Volume per atom of Zn3Ag3Ge2 (Pmm2) as a function of biaxial strain in the (001) plane

Goal: find the biaxial strain in the (001) plane at which the volume per atom of Zn3Ag3Ge2 (Pmm2) reaches 16.624 Å³, within 0.010 Å³. Calculations with r2SCAN in the unnamed code. Only 0, +0.8, +1.6 and +2.4 % are open for calculation.

The first calculation, at 0 %, returns 16.541 Å³. As stretching a crystal usually gives it more volume, a value that is too low calls for a step toward +1.6 %. That run gives 16.692 Å³.

Drawing a line through the last two results gives about +0.88 %. At +0.8 % the result is 16.621 Å³. 16.621 Å³ at +0.8 % is within tolerance. Search closed after three runs.